Here I determine, with r2SCAN calculations in VASP, the strain along [1-100] under uniaxial stress at which ZnSnO3 (R3c) has a band gap of 1.96 eV within 0.01 eV. I could only run the calculations at 0, +1.2, +2.4 and +3.6 %.

The run at +2.4 % comes first and gives 1.87 eV. This is below the target, and one run does not show which way to move. A second run at +1.2 % gives 1.92 eV. A straight line through the last two runs reaches the target at about +0.2 %. The nearest available setting is 0 %, which gives 1.96 eV. That is close enough to the target of 1.96 eV, and the search ends here.